Calculations with HSE06@PBE, performed in GPAW, are used to locate the thickness of a film with (110) faces at which Na2BrF (P4/mmm) has an electron affinity of 1.926 eV, within 0.006 eV. All structures entered the calculations already relaxed, the relaxation having been done with PBE. Calculations are available only at the following settings: 5.6, 8.4, 11.2 and 14 Å.

The search begins at 8.4 Å, where the result is 1.845 eV.

Too low, then, though one run cannot tell which way to adjust. A second run at 5.6 Å produces 1.926 eV.

The result falls within the tolerance, which concludes the search.